**Search over strain along [100] under uniaxial stress for a chosen volume per atom of SrHfTiPbO6 (Pmm2)**

For SrHfTiPbO6 (Pmm2), the strain along [100] under uniaxial stress giving a volume per atom of 13.120 Å³, to within 0.010 Å³, was sought through a series of calculations with PBEsol in Quantum ESPRESSO. The runs were restricted to the following settings: -3.6, -2.4, -1.2 and 0 %.

The search began at 0 %, where the calculation gave 13.143 Å³. The result up to this point was too high. Because stretching a crystal usually gives it more volume, the setting was changed to -1.2 %. This gave 13.082 Å³. The search ended without a matching setting. Between -1.2 % and 0 %, which were adjacent, the results bracketed 13.120 Å³ without either lying within the tolerance. The nearest value, 13.143 Å³, belonged to 0 %. A straight line through both results crossed 13.120 Å³ near -0.5 %.